It was to be found at which thickness of a film with (0001) faces the mean nearest-neighbour distance of LiNbO3 (R-3) comes to 1.915 Å, within 0.001 Å. For this, calculations were run with PBEsol in VASP. Calculations are restricted to the settings 4.7, 9.4, 14.2 and 18.9 Å, and no others can be run.

At 14.2 Å, the first run gave 1.922 Å.

Too high a value was obtained, and one run does not show which way to go. A second run at 9.4 Å gave 1.915 Å.

With this result the target of 1.915 Å is reached within the tolerance, and the search was ended after two runs.